To identify a crystal with a volume per atom of 15.8 Å³ (tolerance 0.5 Å³) among 12 crystals of space group Pnnm, candidates were calculated sequentially with MACE-MPA-0 in MACE.

Candidates and their known mean atomic masses:

| candidate | mean atomic mass (u) |
|---|---|
| MgGe2B2 | 38 |
| FeTe2 | 104 |
| InSe | 97 |
| RuS2 | 55 |
| CoNiSn2 | 89 |
| Mo2C | 68 |
| Mg3B2O6 | 17 |
| CoTe2 | 105 |
| FeAs2 | 69 |
| RuP2 | 54 |
| GaHO2 | 26 |
| FeSb2 | 100 |

In earlier results for crystals of space group Pnnm, mean atomic mass and volume per atom mostly increase together. Candidates are chosen accordingly. InSe is calculated first and gives 28.8 Å³. Since the value is above the target, GaHO2 is chosen next for its lower mean atomic mass of 26 u. It yields 8.0 Å³. From a straight line through the two most recent results, the target lies at a mean atomic mass of about 53 u. The next run is therefore RuP2 (mean atomic mass 54 u), giving 14.7 Å³. A straight line through the last two results puts the target at a mean atomic mass of about 59 u. Of the remaining candidates, RuS2 comes nearest (55 u), and it gives 15.7 Å³. The result matches the target, which identifies this crystal as the one sought and ends the search.